Target: substitution energy of 0.86 eV (tolerance 0.08 eV). Candidates: 11 indium-doped crystals. Method: SevenNet-l3i5, SevenNet, one candidate per run. Table: distance to the site's neighbours per candidate, from earlier calculations.

| candidate | crystal structure | defect | mean distance to neighbours (Å) |
|---|---|---|---|
| Zn3Al2S6 | R3 | In-doped, cell of 33 atoms | 2.519 |
| Nb3Al5 | Pmmm | In-doped, cell of 32 atoms | 2.949 |
| PbO2 | Pa-3 | In-doped, cell of 24 atoms | 2.226 |
| SiGe4SnN8 | I-4 | In-doped, cell of 28 atoms | 2.126 |
| BiSbTe3 | – | In-doped, sheet, cell of 20 atoms | 3.051 |
| CdGeP2 | I-42d | In-doped, cell of 32 atoms | 2.609 |
| Mg2Zn2Hg3Te7 | Cm | In-doped, cell of 28 atoms | 2.883 |
| Ge2Sn | P3m1 | In-doped, cell of 24 atoms | 2.652 |
| SiGeSn2O8 | Cmmm | In-doped, cell of 48 atoms | 2.139 |
| SiGeSn2 | P3m1 | In-doped, cell of 32 atoms | 2.670 |
| Mg3ZnO4 | C2/m | In-doped, cell of 32 atoms | 2.221 |

For indium-doped crystals, earlier results indicate that the substitution energy is mostly lower where the distance to the site's neighbours is larger. Candidates are selected accordingly.

First calculated: In-doped Mg2Zn2Hg3Te7, with a substitution energy of 0.31 eV. This is too low, so a crystal with a smaller distance to the site's neighbours is next: In-doped Ge2Sn, with 2.652 Å. It gives 0.17 eV. In-doped Ge2Sn does not follow the rule of thumb: its result lies further from the target. Distance to the site's neighbours alone does not determine the outcome. Since the value is below the target, In-doped PbO2 is chosen for its smaller distance to the site's neighbours (2.226 Å). Result: -0.57 eV. With In-doped PbO2, the search moved away from the target, showing that distance to the site's neighbours is not all that counts. Since the value is below the target, In-doped SiGe4SnN8 is chosen for its smaller distance to the site's neighbours (2.126 Å). Result: 1.88 eV. A straight line through the last two results puts the target at a distance to the site's neighbours of about 2.168 Å. Of the candidates left, In-doped SiGeSn2O8 comes nearest, at 2.139 Å, and it gives 0.81 eV. This crystal is the one that was looked for.